Target volume per atom for LaAgNCl (R3m), varying the biaxial strain in the (0001) plane

The question is at which biaxial strain in the (0001) plane the volume per atom of LaAgNCl (R3m) comes to 20.11 Å³, within 0.03 Å³. It is settled by PBEsol calculations run in GPAW. The settings open to us are limited to 0, +1, +2 and +3 %.

First run at 0 % gives 19.76 Å³.

Current result too low, and stretching a crystal usually gives it more volume, so the search moves to +1 %. Result: 19.93 Å³.

A straight line through the last two runs reaches the target at about +2.1 %. The nearest available setting is +2 %, which gives 20.10 Å³.

This is within the tolerance, so the search ends.